The question for this part of the work was which of 8 films with (001) faces that contain cobalt reaches a surface energy of 1.6 J/m², within 0.1 J/m². We answered it with CHGNet 0.3.0 calculations in the chgnet package, one candidate after another.

As a starting point, the mean nearest-neighbour distance of each candidate, obtained in earlier calculations, is given in the table below.

```
candidate     crystal structure    film  mean nearest-neighbour distance (Å)
CoNi(001)                 Fd-3m   5.2 Å                               2.4206
Co2Si(001)                 Pnma  13.9 Å                               2.2885
CoNiAs2(001)               Pnnm   7.2 Å                               2.3260
CoS2(001)                  Pa-3  10.8 Å                               2.1761
CoSi(001)                 P2_13   4.4 Å                               2.2761
Co2SiGe(001)               P2_1   9.0 Å                               2.3100
Co(001)                     fcc   8.7 Å                               2.4140
Co3Ir2(001)                Immm  12.9 Å                               2.4393
```

Since earlier work on films with (001) faces that contain cobalt found that a larger mean nearest-neighbour distance usually accompanies a higher surface energy, the candidates were chosen with this in mind. Our starting point was CoNiAs2(001), for which the calculation gave 0.8 J/m². As that fell short of the target, Co3Ir2(001) followed, a crystal with a larger mean nearest-neighbour distance (2.4393 Å), and it gave 2.2 J/m². Drawing a straight line through the two most recent results points to a mean nearest-neighbour distance of roughly 2.3907 Å. Among the candidates left, Co(001) lies closest, at 2.4140 Å, and its calculation returned 1.6 J/m². With this result the sought crystal had been found, and no further candidates were examined.